We look for the pressure that brings the mean nearest-neighbour distance of Y2CdS4 (spinel) to 2.610 Å, allowing a deviation of 0.001 Å. Each run uses r2SCAN in the unnamed plane-wave code. Runs are possible at 0, 0.5, 1 and 1.5 GPa and at no other setting.

The search begins with a run at 0 GPa, which gives 2.617 Å. The value so far is too high. Since pressure usually brings the atoms closer together, the next setting to try is 0.5 GPa, which gives 2.610 Å. This is within the tolerance of the target, so the search ends here.